The question addressed is at which biaxial strain in the (010) plane the strain normal to the plane of Ta3Mo5 (Pmmm) comes to 2.996 %, within 0.300 %. It is answered with PBEsol calculations in VASP. Runs are restricted to -3, -1.5, +1.5 and +3 %.

At +3 %, a value of −2.848 % is obtained in the first run. The value obtained so far is too low. Since a crystal that is stretched in a plane usually gets thinner across it, −1.5 % was run next, and 1.461 % was obtained. A straight-line estimate through the last two points gives about −3.1 %. The nearest available setting is −3 %, and it yields 3.032 %. With this, 2.996 % is reached within the tolerance, and no further setting is tried.